Searching among crystals of three elements for a target volume per atom

Among 11 crystals of three elements, we search for one with a volume per atom of 11.401 Å³ within 0.600 Å³, calculating each candidate separately with PET-MAD-S 1.6+D3(BJ) in UPET.

For every candidate, the mean atomic mass is known beforehand, as shown below.

```
candidate         mean atomic mass (u)
MoTeSe (C2/m)                   100.84
AlGaTe2 (P3m1)                   87.98
MoTeSe (P3m1)                   100.84
Cd4TeSe3 (P-43m)                101.77
Mo4Se7S (Pm)                     80.72
Mo4Se3S5 (Cm)                    65.08
AlInO3 (Cc)                      37.96
ZnBi2Se4 (R-3m)                 114.17
Y4As2S3 (P-6m2)                  66.85
GeSnS4 (P2/m)                    53.26
Mg3Zn5O8 (Cm)                    32.99
```

The choice was guided by earlier results for crystals of three elements, among which those with a higher mean atomic mass mostly also have a larger volume per atom.

1. Mo4Se3S5 is calculated first, with a result of 18.806 Å³.
2. The value lies above the target. The next candidate, Mg3Zn5O8, has a lower mean atomic mass of 32.99 u and gives 11.668 Å³.

This crystal is therefore the one the search was looking for.